Calculations with LDA, performed in GPAW, are used to locate the pressure at which Ge2PbC (P3m1) has a mean nearest-neighbour distance of 2.1829 Å, within 0.0020 Å. Within this study, a crystal can be computed at 0, 2, 4 and 6 GPa only.

Starting at 6 GPa gives a value of 2.1717 Å.
It is well established that pressure usually brings the atoms closer together. As the current result was too low, the setting 4 GPa was the sensible next choice, and it returned 2.1835 Å.
That meets the target: at 4 GPa, the value is 2.1835 Å, and the search ends after two runs.